At which strain along [11-20] under uniaxial stress does the density of InAgO2 (R-3m) come to 7.084 g/cm³, within 0.005 g/cm³? Calculations with mBEEF in VASP answer the question. A run is possible at -3, -2, -1 and 0 %, and at no setting in between or beyond.

The search begins at 0 %, which gives 7.045 g/cm³. So far the result is too low. Because stretching a crystal usually lowers its density, the next run uses -2 % and obtains 7.115 g/cm³. A linear estimate from the last two runs puts the target near -1.1 %. We run at -1 %, the closest setting available, and obtain 7.081 g/cm³. That matches the target of 7.084 g/cm³ within the tolerance, and the search ends after three runs.